Which of the crystals of space group C2/m has the wanted formation energy

Goal: a formation energy of −0.2707 eV/atom, within 0.0500 eV/atom, among 10 crystals of space group C2/m. The formation energy comes from PBEsol calculations in VASP 6.6.1, one candidate at a time.

Here is the mean atomic mass of each candidate, known beforehand.

```json
[
  {"candidate": "TiNb2Al9", "mean atomic mass (u)": 40},
  {"candidate": "Ag2Sb8O21", "mean atomic mass (u)": 49},
  {"candidate": "TaMoSi2Ge2", "mean atomic mass (u)": 80},
  {"candidate": "YSc2InN4", "mean atomic mass (u)": 44},
  {"candidate": "Na2LiCo3O6", "mean atomic mass (u)": 27},
  {"candidate": "WMo5N6", "mean atomic mass (u)": 62},
  {"candidate": "PdPt4", "mean atomic mass (u)": 177},
  {"candidate": "TiSn3Te4S4", "mean atomic mass (u)": 87},
  {"candidate": "TaInN2O", "mean atomic mass (u)": 68},
  {"candidate": "NaAgO2", "mean atomic mass (u)": 41}
]
```

The choice is guided by earlier results for crystals of space group C2/m. In these, crystals with a higher mean atomic mass mostly also have a higher formation energy.

I start with TaInN2O, which gives −1.0027 eV/atom. Below target. The next choice is PdPt4, with a higher mean atomic mass of 177 u, giving −0.0184 eV/atom. Above target. The next choice is TiSn3Te4S4, with a lower mean atomic mass of 87 u, giving −0.4269 eV/atom. Summary after three runs: the search found no crystal. With −0.2707 eV/atom as the target, the search rule and the results in hand place the wanted mean atomic mass between 87 u and 177 u, and no remaining candidate has a value there. The closest result was −0.4269 eV/atom, for TiSn3Te4S4.